Among 11 crystals of two elements, we seek one with a minimum direct gap of 2.586 eV ± 0.200 eV, computing candidates in turn with TASK using GPAW. Before these calculations, each structure was relaxed with PBE. Known values of mean atomic mass for all candidates are given below.

| candidate | structure | mean atomic mass (u) |
|---|---|---|
| AlAs | zinc blende | 51 |
| GeO2 | rutile | 35 |
| Zn3P2 | P4_2/nmc | 52 |
| SiC | P6_3mc | 20 |
| InP | zinc blende | 73 |
| BAs | wurtzite | 43 |
| ZrO2 | I4_1/amd | 41 |
| SiC | P3m1 | 20 |
| GaP | wurtzite | 50 |
| AlP | zinc blende | 29 |
| CaS | zinc blende | 36 |

For crystals of two elements, earlier results link a higher mean atomic mass mostly to a smaller minimum direct gap. This guides the selection. First, Zn3P2 is calculated: 1.145 eV. To raise the result, the next candidate has a lower mean atomic mass: CaS at 36 u, yielding 5.707 eV. From a straight line through the last two points, the target lies at a mean atomic mass near 47 u. We calculate GaP (50 u) and obtain 2.229 eV. The result falls short of the target. Next is BAs, with a lower mean atomic mass of 43 u, which yields 2.562 eV. This crystal meets the target of 2.586 eV, ending the search after four runs.